Setting the change in volume per atom of Li2CuBi (Heusler) through the pressure

For Li2CuBi (Heusler), I look for the pressure at which the change in volume per atom comes to -18.083 %, within 0.600 %, using PBEsol in GPAW 26.7.0. I can run the calculations at 4, 8, 12 and 16 GPa and at no other settings.

The first result, at 8 GPa, is -12.277 %. The value is too high. With only one run I cannot tell the direction, so I try 16 GPa next and get -19.489 %.

The target sits between what 8 GPa and 16 GPa give. I run 12 GPa, between them, which gives -16.251 %. Although -18.083 % falls between the results for the neighbouring settings 12 GPa and 16 GPa, neither of them comes within the tolerance, so the search ends without a match. Of the two, 16 GPa comes closest with -19.489 %, and interpolating linearly between them puts the target near 14.3 GPa.